Dependence of the volume per atom of La4ZnAs4O (P-43m) on biaxial strain in the (001) plane

Target: volume per atom of La4ZnAs4O (P-43m) equal to 24.38 Å³ (tolerance 0.07 Å³). Varied: biaxial strain in the (001) plane. Method: SevenNet-l3i5+D3(BJ), SevenNet 0.13.0. Runs exist for -3, -1.5, 0, +1.5 and +3 % only. Other settings are not covered.

The search starts at 0 %, which gives 24.70 Å³. The current value is too high. Since stretching a crystal usually gives it more volume, the next setting is -3 %, which gives 24.07 Å³. From the last two points, a straight line predicts the target at about -1.5 %. Running at -1.5 %, the nearest available value, gives 24.36 Å³. That lies within the tolerance, so no further runs are made.